The mean nearest-neighbour distance of CoNi3 (R-3m) as a function of the strain along [0001] under uniaxial stress

To find the strain along [0001] under uniaxial stress for which the mean nearest-neighbour distance of CoNi3 (R-3m) equals 2.472 Å within 0.001 Å, we run a series of MEAM calculations in LAMMPS. The calculations are limited to a fixed set of settings, namely -1.5, -1, -0.5 and 0 %.

We start at 0 %, which gives 2.490 Å. It is well established that stretching a crystal usually moves its atoms apart. With the current value too high, the sensible next choice is -0.5 %, and it yields 2.486 Å. Going the right way, but not yet far enough, we take the next run at -1 % and obtain 2.479 Å. A straight line through the last two runs reaches the target at about -1.50 %. The nearest available setting is -1.5 %, which gives 2.472 Å. Since this lies within the tolerance, no further runs are needed.

For reference, every run described above is collected in the following table, in the order it was carried out.

| strain (%) | mean nearest-neighbour distance (Å) |
|---|---|
| 0 | 2.490 |
| -0.5 | 2.486 |
| -1 | 2.479 |
| -1.5 | 2.472 |